# Which pressure gives TaAlO4 (P-4m2) the wanted mean nearest-neighbour distance

At which pressure does the mean nearest-neighbour distance of TaAlO4 (P-4m2) come to 1.921 Å, within 0.001 Å? This was answered with RPBE calculations in SIESTA 5.4.2. Runs were possible only at 0, 1.5, 3, 4.5 and 6 GPa.

A first calculation at 0 GPa returned 1.930 Å. The value so far was too high. Since pressure usually brings the atoms closer together, the next run used 1.5 GPa, which gave 1.928 Å. The last two results, joined by a straight line, pointed to about 6.7 GPa. The nearest setting was 6 GPa, which gave 1.921 Å. This was within the tolerance, and the search for 1.921 Å ended after three runs.